To find which of 13 crystals that contain zinc reaches a density of 10.38 g/cm³ (within 0.30 g/cm³), I ran PBE in VASP on one candidate after another.

The mean atomic mass is already known for every candidate, as listed below.

| candidate | structure | mean atomic mass (u) |
|---|---|---|
| MgZnSi2O6 | R3 | 24.18 |
| TiZnNi2 | Pmmm | 57.66 |
| Zn3Pt3Sn2 | Pmm2 | 127.35 |
| ZnFe3C | Pm-3m | 48.99 |
| Zn2Hg2Te3Se | Pm | 124.21 |
| NaZnH3 | cubic perovskite | 18.28 |
| ZnIn3Pt2 | R3m | 133.33 |
| Ti3Zn | Pmm2 | 52.25 |
| ZnAl3 | Cu3Au type | 36.58 |
| ZnCd2TeS2 | Imm2 | 80.32 |
| Zn3In2Ni3 | Pmm2 | 75.23 |
| RbZn2BO3F2 | R32 | 34.78 |
| ZnW6SiTe6 | P-6 | 140.15 |

In earlier results for crystals that contain zinc, the ones with a higher mean atomic mass mostly had a higher density, which is what I used here.

The first run, on Zn3In2Ni3, gives 8.39 g/cm³.

That is too low. The next candidate has a higher mean atomic mass. It is Zn2Hg2Te3Se, at 124.21 u, and it gives 6.54 g/cm³.

That result for Zn2Hg2Te3Se goes against the trend, so the mean atomic mass alone doesn't decide it. I continued from this point. To bring the value up, ZnIn3Pt2 is chosen for its higher mean atomic mass (133.33 u). Result: 10.28 g/cm³.

So this is the crystal I was looking for.